The task is to find the strain along [001] under uniaxial stress at which the volume per atom of BaSnO3 (cubic perovskite) reaches 13.96 Å³, to within 0.02 Å³. Calculations with PBEsol in the unnamed plane-wave code are used to answer it. For this study, calculations are possible at -1, 0, +1 and +2 % and at no other setting.

The initial run was made at +1 % and gave 14.08 Å³. It is known that stretching a crystal usually gives it more volume. As the present value is too high, the next run uses -1 %, which returns 13.93 Å³. The target lies between the results at -1 % and +1 %, so the next run was at 0 %, between them. It gives 14.01 Å³. No available setting is acceptable. The results for -1 % and 0 %, adjacent in the range, lie either side of the target of 13.96 Å³ but both outside tolerance. -1 % gives the nearer value, 13.93 Å³, and linear interpolation suggests about -0.6 %.